The pressure at which the band gap of BaHgF4 (R-3m) reaches 5.223 eV within 0.010 eV is sought. It is determined by PBE0@PBE calculations with GPAW. The crystal structures were relaxed with PBEsol before these calculations. Calculations can be carried out only at 0, 2, 4 and 8 GPa.

A first run is made at 0 GPa, giving 5.077 eV.

The opening run at the outermost setting gave too low a value. The search was accordingly continued on the only side left, with 4 GPa, for which 5.216 eV was obtained.

Since the target is reached within the tolerance, the search is complete.